Target: a formation energy of -0.6784 eV/atom, within 0.1000 eV/atom, among 14 crystals that contain zirconium. Each candidate is calculated in turn using SevenNet-l3i5 in SevenNet 0.13.0. Below is the mean nearest-neighbour distance of each candidate, taken from earlier calculations.

```json
[
  {"candidate": "Zr2TiO6", "structure": "C222", "mean nearest-neighbour distance (Å)": 1.8931},
  {"candidate": "ZrTiN", "structure": "P4/nmm", "mean nearest-neighbour distance (Å)": 2.1476},
  {"candidate": "Zr2HfO6", "structure": "I4/mmm", "mean nearest-neighbour distance (Å)": 2.2139},
  {"candidate": "Zr10AlSi6Sn", "structure": "P-31m", "mean nearest-neighbour distance (Å)": 2.7822},
  {"candidate": "ZrO2", "structure": "P4_2/mnm", "mean nearest-neighbour distance (Å)": 2.1309},
  {"candidate": "KLaZr2O6", "structure": "P4/mmm", "mean nearest-neighbour distance (Å)": 2.2504},
  {"candidate": "ZrHfNb2VN5", "structure": "Imm2", "mean nearest-neighbour distance (Å)": 2.1638},
  {"candidate": "ZrTi3Si4", "structure": "P2_1/m", "mean nearest-neighbour distance (Å)": 2.5132},
  {"candidate": "Zr2Cr2ReW", "structure": "C2/m", "mean nearest-neighbour distance (Å)": 2.7152},
  {"candidate": "BaZr2SnO6", "structure": "Pmm2", "mean nearest-neighbour distance (Å)": 2.1753},
  {"candidate": "Zr4AlGeC2", "structure": "P-6m2", "mean nearest-neighbour distance (Å)": 2.4771},
  {"candidate": "ZrHfTaN3", "structure": "P3m1", "mean nearest-neighbour distance (Å)": 2.2209},
  {"candidate": "ZrHfTa4Nb6N12", "structure": "Cm", "mean nearest-neighbour distance (Å)": 2.1979},
  {"candidate": "Zr2TaC3", "structure": "P-6m2", "mean nearest-neighbour distance (Å)": 2.2250}
]
```

Earlier results suggest that, within crystals that contain zirconium, the formation energy is mostly higher where the mean nearest-neighbour distance is larger. This informs the next choice.

1. First comes ZrHfTa4Nb6N12. Its formation energy is -1.1990 eV/atom.
2. The last result is too low, so a crystal with a larger mean nearest-neighbour distance comes next: KLaZr2O6, at 2.2504 Å. It gives -3.1331 eV/atom.
3. The rule of thumb fails for KLaZr2O6, whose result lies further from the target. The mean nearest-neighbour distance is not the only factor. The search goes on. As the value is below the target, Zr10AlSi6Sn is chosen next for its larger mean nearest-neighbour distance of 2.7822 Å. It yields -0.6754 eV/atom.

Close enough to -0.6784 eV/atom, so this crystal is the one looked for.